At what biaxial strain in the (001) plane does the density of InCu6Bi (Pmm2) come to 9.21 g/cm³, within 0.01 g/cm³? Calculations with PBE in VASP 6.6.1 will settle this. The calculations are limited to a fixed set of settings, namely 0, +1.2, +2.4 and +3.6 %, and no values in between are available.

Starting at 0 %, we find 9.41 g/cm³. The value so far is too high. Since stretching a crystal usually lowers its density, the next setting should lie on the side this indicates, and so we take +1.2 %, which gives 9.34 g/cm³. The straight line through the two most recent results crosses the target close to +3.4 %. So we run at +3.6 %, the nearest setting, and get 9.21 g/cm³. The result is close enough to the target of 9.21 g/cm³, and no further runs are needed.